Finding a crystal with a chosen volume per atom among crystals that contain bismuth

Which of 14 crystals that contain bismuth has a volume per atom of 14.9 Å³, within 0.7 Å³? The volume per atom is calculated with SevenNet-0 in SevenNet 0.13.0, one candidate at a time.

The mean atomic mass is already known for each candidate and is listed below.

| candidate | structure | mean atomic mass (u) |
|---|---|---|
| Bi4TeSO4 | Cmmm | 105.96 |
| Pt3Bi2Se2 | I2_13 | 165.88 |
| PbBi | WC type | 208.09 |
| AuBi2 | fluorite | 204.98 |
| AlBi3O6 | Imm2 | 74.99 |
| MgHgBi | half-Heusler | 144.62 |
| FeRuBi2O6 | R3 | 67.09 |
| Pd3Bi2S2 | C2/m | 114.48 |
| NbPb2BiO6 | Pmm2 | 81.23 |
| ScBiO3 | R3m | 60.39 |
| ZnSiBi2 | I-42d | 127.86 |
| Al2BiP | P3m1 | 73.48 |
| PbBi | CsCl type | 208.09 |
| Zr3Mo3Bi2 | R32 | 122.44 |

The choice is guided by earlier results for crystals that contain bismuth: in these, a higher mean atomic mass mostly accompanies a larger volume per atom.

The search begins with PbBi (WC type). Its volume per atom is calculated as 31.8 Å³. This is too high, so a crystal with a lower mean atomic mass is taken next: Al2BiP, whose mean atomic mass is 73.48 u. It gives 26.1 Å³. Since the result is too high, ScBiO3 is chosen next for its lower mean atomic mass of 60.39 u. The result is 15.1 Å³. This matches the target of 14.9 Å³ within the tolerance, so the search is complete.